**Searching over the strain along [001] under uniaxial stress to reach a target volume per atom for Ga3As2P (Cm)**

For Ga3As2P (Cm), we looked for the strain along [001] under uniaxial stress at which the volume per atom was 22.87 Å³, give or take 0.02 Å³. We ran SevenNet-l3i5 in SevenNet at one setting after another. We could only run calculations at -2.4, -1.2, 0, +1.2 and +2.4 %, so we limited the search to these settings.

Our first run was at 0 %. It gave 22.66 Å³.
At this point the value was too low. We knew that stretching a crystal usually gives it more volume, so we chose +1.2 % as the next setting, on the side that this pointed to. It gave 22.77 Å³.
From the last two points, a straight line gave about +2.3 % for the target. The nearest available setting was +2.4 %. It gave 22.88 Å³.
With 22.88 Å³ at +2.4 %, we had reached the target of 22.87 Å³. The search took three runs.